We wanted to find the biaxial strain in the (001) plane at which ZnPt (P4/mmm) had a volume per atom of 14.721 Å³, give or take 0.006 Å³. For that we ran PBE in CP2K 2026.2. Only the settings -0.5, 0, +0.5 and +1 % are admissible for the calculations.

The first run, at 0 %, gave 14.679 Å³.

At this point the value was too low. We knew that stretching a crystal usually gives it more volume, so we moved to +0.5 %, which gave 14.719 Å³. This was close enough to 14.721 Å³, so no further runs were needed.